**Screening films that contain tellurium for a target ionisation energy**

This search looks among 15 films that contain tellurium for an ionisation energy of 4.36 eV within 0.06 eV. Candidates are taken one by one, and each is calculated with PBEsol in SIESTA. The structures were not relaxed with the method used for these calculations. They come from an earlier relaxation with PBE.

From earlier calculations we already know the band gap of every candidate, as the following table shows.

```
candidate,crystal structure,film,band gap (eV)
PtBiTe(001),P2_13,6.8 Å,0.28
Mg4TeSe3(11-20),R3m,8.7 Å,2.40
ZnCd4Te5(100),Imm2,9.2 Å,1.56
CdTe(10-10),P3_221,5.3 Å,1.06
LaSbTe(100),P4/nmm,8.8 Å,0.18
MgZn4Te4Se(100),Imm2,4.4 Å,2.20
AuGe2SbTe5(11-20),P3m1,4.3 Å,0.28
Zn4CdTeS4(010),R3m,8.0 Å,1.85
Ge2SnTe2Se(11-20),P3m1,8.5 Å,0.74
Ca4TeCI2(010),C2/m,8.3 Å,1.20
Ge2BiSbTe5(010),Cm,6.2 Å,0.82
AgInTe2(11-20),R3m,4.7 Å,1.55
BeTe(11-20),wurtzite,4.0 Å,2.92
In2TeS(100),Pmn2_1,4.3 Å,1.12
Ge2TeS(010),Cm,8.1 Å,0.92
```

The choice is guided by earlier results for films that contain tellurium, in which a larger band gap mostly goes with a higher ionisation energy. First, Zn4CdTeS4(010) is calculated, with a result of 5.60 eV. The result is too high. Going to a smaller band gap leads us to Ge2SnTe2Se(11-20) (band gap 0.74 eV), with a result of 4.82 eV. This is too high, so we move to a crystal with a smaller band gap: PtBiTe(001), with 0.28 eV. It gives 4.56 eV. Because the last result is too high, the next choice is LaSbTe(100), a crystal with a smaller band gap (0.18 eV). It gives 4.34 eV. This crystal meets the target within the tolerance, and no further candidates need to be checked.